# A target formation energy among crystals that contain tungsten

Using Quantum ESPRESSO 7.5 and PBEsol, the formation energy of 12 crystals that contain tungsten is calculated one candidate at a time until a value of −1.503 eV/atom within 0.100 eV/atom is found. The mean atomic mass is already known for each candidate and is listed below.

```
candidate  structure  mean atomic mass (u)
TaWMo2N2      P2_1/m                    97
K2TiWO6       P4/mmm                    41
CrWN2          P-62m                    66
TaWC2           P3m1                    97
Hf2TaWC4        C2/m                    96
TaW3C2      P6_3/mmc                   126
ZrTi2WN4        P2/m                    53
Ti3WO8          P2/m                    38
TaNbW2Mo2       Amm2                   139
ZrWC              Pm                    96
V3WP4          P-3m1                    58
W3SiC4         P-43m                    78
```

The choice is guided by earlier results for crystals that contain tungsten, in which a higher mean atomic mass mostly came with a higher formation energy.

The search starts with CrWN2, which gives −0.591 eV/atom. A lower mean atomic mass is sought because the last value is too high. The candidate Ti3WO8 (38 u) is taken and gives −2.824 eV/atom. By linear estimate, the target corresponds to a mean atomic mass of about 55 u. The next candidate is therefore ZrTi2WN4, whose mean atomic mass is 53 u. It gives −1.485 eV/atom. The target of −1.503 eV/atom is met, so this is the crystal that was looked for.